We looked for a crystal among 10 films that contain sulfur whose electron affinity is 4.66 eV, within 0.04 eV, calculating one candidate at a time using PBE+D3 in CP2K. Be aware that the structures were not relaxed with the same method. The relaxation was done earlier with PBE. Earlier calculations give the following values of band gap for the candidates.

| candidate | crystal structure | film | band gap (eV) |
|---|---|---|---|
| ZnS(10-10) | wurtzite | 13.3 Å | 2.17 |
| GaInS3(010) | Cm | 7.7 Å | 1.87 |
| Zn6Cd2S7O(11-20) | – | 8 Å, O at the surface | 1.94 |
| BaSeS(010) | Cc | 4.9 Å | 1.56 |
| NaLiAl2S4(11-20) | P3m1 | 9.6 Å | 2.23 |
| Zn6Cd2TeS7(11-20) | – | 8 Å, Te at the surface | 2.26 |
| CuAgAs2S2(100) | Pmn2_1 | 3.9 Å | 0.35 |
| Li4SiGeS6(010) | Cm | 17.7 Å | 2.36 |
| Zn3CdS4(11-20) | – | 8 Å, S at the surface | 2.28 |
| In2S3(10-11) | R-3c | 5.5 Å | 1.33 |

Within films that contain sulfur, the band gap and the electron affinity have mostly moved in opposite directions in earlier results: a larger band gap, a smaller electron affinity. That helps decide where to look.

Starting with BaSeS(010), the calculated electron affinity is 3.83 eV.

Too low, so we looked for a smaller band gap. The choice is CuAgAs2S2(100), whose band gap is 0.35 eV, and the result is 4.80 eV.

Too high, so we looked for a larger band gap. The choice is In2S3(10-11), whose band gap is 1.33 eV, and the result is 4.65 eV.

This crystal is the one we were looking for, so the search stops here.